Calculations with PBEsol, performed with Quantum ESPRESSO, are used to establish at which biaxial strain in the (0001) plane the volume per atom of ZrMoN2 (P-6m2) comes to 11.106 Å³ within 0.010 Å³. The settings open to calculation are restricted to 0, +0.5, +1 and +1.5 %.

The starting point is 0 %, for which 10.871 Å³ is found. The value obtained so far is too low. Since stretching a crystal usually gives it more volume, the next run is made at +1 %, which gives 11.029 Å³. A linear estimate from the last two runs places the target at about +1.49 %. The run is therefore made at +1.5 %, the nearest available setting, and yields 11.110 Å³. Since this falls within the tolerance, the search is complete, three runs having been made.